### Screening films with (11-20) faces for a target surface energy

Target: a surface energy of 1.17 J/m², within 0.06 J/m², among 15 films with (11-20) faces. Candidates are computed in turn with PBE in GPAW 26.7.0. Earlier calculations already provide the mean nearest-neighbour distances of the candidates, shown here:

```
candidate           crystal structure   film  mean nearest-neighbour distance (Å)
ZnCdTe2(11-20)                    R3m  6.8 Å                                2.679
ZrSiC2(11-20)                  P6_3mc  8.3 Å                                1.936
TaSiC2(11-20)                    P3m1  9.7 Å                                1.922
AlInBAs3(11-20)                  P3m1  3.9 Å                                2.261
Al2AsP(11-20)                    P3m1  6.0 Å                                2.378
Ge4SnC(11-20)                    P3m1  5.9 Å                                2.272
Pb2TeSe(11-20)                   R-3m  9.0 Å                                2.933
LiNbS2(11-20)                P6_3/mmc  8.4 Å                                2.449
SiSn2C(11-20)                    P3m1  5.9 Å                                2.284
TiSiC2(11-20)                  P6_3mc  8.0 Å                                1.892
In2CS(11-20)                      R3m  7.7 Å                                2.259
Ti3Pt3SiGe2(11-20)               P3m1  8.4 Å                                2.510
Pb2SeS(11-20)                    R-3m  6.4 Å                                2.918
CdHgTeSe(11-20)                   R3m  9.1 Å                                2.694
NaCoO2(11-20)                    R-3m  8.8 Å                                2.003
```

Earlier results for films with (11-20) faces show that a larger mean nearest-neighbour distance mostly goes with a lower surface energy, which guides the choice.

1. The search starts with TiSiC2(11-20), which gives 1.77 J/m².
2. This is too high. The next candidate should have a larger mean nearest-neighbour distance. In2CS(11-20), at 2.259 Å, gives 0.73 J/m².
3. The linear estimate from the last two results is a mean nearest-neighbour distance of about 2.104 Å. The closest remaining candidate is NaCoO2(11-20), at 2.003 Å: 1.56 J/m².

Search closed without a match. The results so far and the search rule place the wanted crystal at a mean nearest-neighbour distance between 2.003 Å and 2.259 Å, but none of the untried candidates falls in that range. The closest result was that of NaCoO2(11-20), at 1.56 J/m².